This entry determines, by PET-OMat-S calculations in UPET 0.3.1, the biaxial strain in the (100) plane at which GeSnO4 (P2_1/c) attains a volume per atom of 11.14 Å³ within 0.02 Å³. For this question I am restricted to runs at -1.5, -0.75, 0, +0.75 and +1.5 %.

At +1.5 % the result is 11.36 Å³.

I next try 0 %, because the current value is too high and stretching a crystal usually gives it more volume. The run gives 11.13 Å³. This result lies close enough to 11.14 Å³, and the search ends after two runs.